The aim here is to find the biaxial strain in the (001) plane at which the volume per atom of TaVO4 (I4_1md) reaches 11.125 Å³, within 0.030 Å³. This is done with calculations using PBEsol in VASP. Only a fixed set of settings is available for the runs, namely -2, -1, 0, +1 and +2 %.

A first run is made at 0 %, and it gives 10.870 Å³.

At this stage the value is too low. Since stretching a crystal usually gives it more volume, the search moved to +2 %, and the calculation there gave 11.134 Å³.

With this value inside the tolerance, the search is finished.